Which of the 10 crystals that contain caesium has an effective electron mass of 0.26 mₑ? A result within 0.01 mₑ is accepted, and the effective electron mass is obtained for each candidate separately from PBEsol calculations in GPAW. The table below lists the band gap of the candidates, taken from earlier calculations.

```
candidate             band gap (eV)
Cs2PdF6 (Fm-3m)                 2.3
Cs2TaNbO6 (P4/mmm)              1.3
CsPbIBr2 (Amm2)                 1.5
Cs2SiCl2F4 (I4/mmm)             5.4
Cs2SnCl6 (Fm-3m)                2.6
CsKInAgCl6 (F-43m)              0.7
CsKAl2F8 (P-4m2)                6.5
Cs2Cd2Br5Cl (I4/mmm)            0.8
CsPt2S3 (R-3m)                  1.2
CsYS2 (R-3m)                    2.0
```

Earlier results for crystals that contain caesium show a tendency for a larger band gap to go with a larger effective electron mass, and this tendency guides the search.

The search is begun with Cs2SnCl6, for which 0.54 mₑ is obtained.

The value lies above the target. A candidate with a smaller band gap is therefore needed, and CsYS2, with 2.0 eV, is calculated, giving 0.46 mₑ.

A value above the target calls for a crystal with a smaller band gap. The choice falls on CsPbIBr2 (1.5 eV), which yields 0.26 mₑ.

This result is within the tolerance of the target, so the search among the crystals is complete.